Worked example: a target elastic constant C12 among crystals that contain gallium

Exercise: which of 10 crystals that contain gallium has an elastic constant C12 of 114.7 GPa, within 5.0 GPa? The elastic constant C12 is calculated with PBEsol in VASP, one candidate at a time.

From earlier calculations, the candidates have the following values of formation energy.

```
candidate   structure  formation energy (eV/atom)
AlGa2P3          P3m1                       -0.46
Ga3In2N5          R3m                       -0.31
AlGa4N5           I-4                       -0.80
AlGa2Sb2P       I-4m2                       -0.14
AlGa3P4           R3m                       -0.45
Cr3GaP          Pm-3m                        0.46
Al2Ga2InP5      I-4m2                       -0.42
MgTiGaIr        F-43m                       -0.58
Al2GaB3N6        P3m1                       -0.92
Al2Ga2InP5        R3m                       -0.41
```

Use the trend found earlier for crystals that contain gallium: a higher formation energy mostly means a lower elastic constant C12.

We start with Al2Ga2InP5 (R3m): 50.5 GPa.

The result is below the target, so we move to a lower formation energy and take AlGa4N5, at -0.80 eV/atom. Result: 116.0 GPa.

The search ends here: this crystal is the one sought, after two runs.